Share of As replaced by P required for a target density in AlAs (zinc blende)

At which share of As replaced by P does the density of AlAs (zinc blende) come to 3.316 g/cm³, to within 0.060 g/cm³? Calculations with PBE in Quantum ESPRESSO are used to find out. Calculations are available only at the following settings: 0, 25, 50, 75 and 100 %.

A first calculation at 100 % yields 2.307 g/cm³. Because the first run was made at an end setting and gave a value below the target, the search can continue on one side only. The next run uses 75 % and gives 2.663 g/cm³. A linear estimate from the last two points puts the target near 29 %. The run at 25 %, the closest available setting, gives 3.304 g/cm³. This is within the tolerance, and the search ends.

The runs described above are listed below in the order in which they were performed.

<table>
<tr><th>share replaced (%)</th><th>density (g/cm³)</th></tr>
<tr><td>100</td><td>2.307</td></tr>
<tr><td>75</td><td>2.663</td></tr>
<tr><td>25</td><td>3.304</td></tr>
</table>